**Which of the crystals of four elements has the wanted band gap**

The task is to find, among 14 crystals of four elements, a crystal with a band gap of 2.6 eV, give or take 0.1 eV. We compute the candidates one by one with r2SCAN+D3(BJ)-ATM in the unnamed plane-wave code.

For each candidate, the formation energy is known from earlier calculations:

```
candidate	formation energy (eV/atom)
Ag2AsPN4 (I-4)	0.14
Hf3Mo3C2N4 (P-3m1)	-0.58
TiSiN2O (P2_1)	-1.90
YScNb2O8 (P2)	-3.41
SrHgPI (Pmm2)	-0.93
In4SbAsP2 (Pmm2)	-0.29
TiWSi2Ge2 (F222)	-0.24
HfNb2SnS8 (P3m1)	-1.21
ZnAlNO (Pmc2_1)	-1.71
SiGeSn2O8 (Imm2)	-2.06
HfTiV2O8 (Imm2)	-3.05
Al2Ga2InP5 (Imm2)	-0.56
Ti3MoSi2C6 (C2)	-0.07
Ba2TaBiO6 (C2/m)	-2.81
```

For crystals of four elements, those with a higher formation energy mostly have a smaller band gap. We use this to choose the next candidate.

First candidate: TiSiN2O, with 2.9 eV. The value is above the target. We move to a higher formation energy and try HfNb2SnS8 (-1.21 eV/atom), which gives 0.0 eV. The linear estimate is a formation energy of about -1.83 eV/atom. The closest remaining candidate is ZnAlNO, at -1.71 eV/atom, which gives 2.5 eV. This crystal fits, and the search is done after three runs.